**Finding the biaxial strain in the (11-20) plane at which SiC (P3m1) reaches a set strain normal to the plane**

Which biaxial strain in the (11-20) plane brings the strain normal to the plane of SiC (P3m1) to −0.309 %, within 0.060 %? Calculations with Tersoff, done in LAMMPS, settle this. Calculations can be done at -2, -1, +1 and +2 % and at no other setting.

At +2 %, the first run gives −0.555 %. The value is too low. We know that a crystal that is stretched in a plane usually gets thinner across it. So we move to −1 %. The result is 0.292 %. Drawing a straight line through the last two results points to about +1.1 %. The next run is at +1 %, the nearest possible. It gives −0.281 %. This is within the tolerance. The search ends.